### Matching a wanted band gap within crystals of space group R3: a computational search

We search 8 crystals of space group R3 for one with a band gap of 3.3 eV (to within 0.2 eV), calculating candidates one by one with HSE06 in VASP 6.6.1. We used structures previously relaxed at the PBE level. For all candidates, the mean atomic mass is known in advance:

| candidate | mean atomic mass (u) |
|---|---|
| MnSnSe3 | 82.11 |
| HfMn2SnO6 | 50.31 |
| ScMn2BiO6 | 45.98 |
| CrAl3O6 | 22.89 |
| MgZnCd2Sn4O12 | 49.07 |
| LuAl2GaO6 | 39.47 |
| Sc3AlGa4S12 | 41.27 |
| ScAl2GaO6 | 26.46 |

We are guided by a trend from earlier results for crystals of space group R3: a higher mean atomic mass mostly comes with a smaller band gap.

Our first calculation, for CrAl3O6, yields 5.4 eV. The value is above the target. The next candidate should have a higher mean atomic mass. LuAl2GaO6 has 39.47 u, and it gives 5.4 eV. To bring the value down, the search moves to a higher mean atomic mass and takes HfMn2SnO6 (50.31 u), which gives 3.3 eV. This is the crystal we were after, which completes the search.